# Screening crystals that contain nickel for a chosen mean nearest-neighbour distance

Which of 11 crystals that contain nickel has a mean nearest-neighbour distance of 2.5291 Å, within 0.0100 Å? I calculated the mean nearest-neighbour distance with MACE-MPA-0 in MACE 0.3.16, one candidate at a time. The table below gives the known mean atomic mass of every candidate.

```
candidate             mean atomic mass (u)
TiAlNiCu (P4mm)                      49.27
Mn2Fe3Ni3Pt4 (Amm2)                 102.82
Cr3Fe3Ni2P2 (P-4m2)                  50.29
AlNi3C (Pm-3m)                       43.01
Ni2AuSn (Pm-3m)                     108.27
Co2NiRuSi8 (R3m)                     41.86
FeCoNi2Pd2Pt2 (Pmmm)                104.40
Co4NiSi10 (R-3m)                     38.35
NiAu2PdSn4 (P-3m1)                  129.24
CsLaNi4As4 (C2/m)                    80.63
FeCoNi2 (Pmmm)                       58.04
```

Among crystals that contain nickel, earlier results show that those with a higher mean atomic mass mostly have a larger mean nearest-neighbour distance. I used this to guide the choice.

The first candidate is Cr3Fe3Ni2P2, and its mean nearest-neighbour distance comes out as 2.3368 Å.

The result lies below the target, so the next candidate was CsLaNi4As4, with a higher mean atomic mass of 80.63 u. Its result is 2.5314 Å.

This crystal is the one I was looking for.